Finding the pressure that gives Na2Bi2SO3 (Imm2) a chosen density

Wanted is the pressure at which the density of Na2Bi2SO3 (Imm2) comes to 5.839 g/cm³, give or take 0.020 g/cm³. The answer comes from calculations with MACE-MPA-0 in MACE 0.3.16. The available settings are limited to 0, 1, 2 and 4 GPa.

The first run, at 0 GPa, gives 5.611 g/cm³. So far the value is too low. It is known that pressure raises the density. This points to 2 GPa as the next setting. The result is 5.841 g/cm³. This matches the target of 5.839 g/cm³ within the tolerance. The search stops here.